**GaIn3Se2S2 (R3m): solving for the biaxial strain in the (0001) plane at a wanted density**

Target: density of GaIn3Se2S2 (R3m) equal to 4.911 g/cm³ within 0.007 g/cm³, varying biaxial strain in the (0001) plane. Method rev-vdW-DF2, code VASP. Only 0, +0.8, +1.6 and +2.4 % can be run, and nothing in between.

The initial calculation at +1.6 % gives 4.818 g/cm³.

The last value is too low, and stretching a crystal usually lowers its density. The next setting is therefore +0.8 %, with a result of 4.863 g/cm³.

A straight line through the last two runs hits the target at about -0.05 %. The nearest available setting is 0 %, which gives 4.912 g/cm³.

The target was 4.911 g/cm³, and this result is within the tolerance, which ends the search.

Each run mentioned above is listed below, in the order it was performed.

```
strain (%)  density (g/cm³)
1.6                   4.818
0.8                   4.863
0                     4.912
```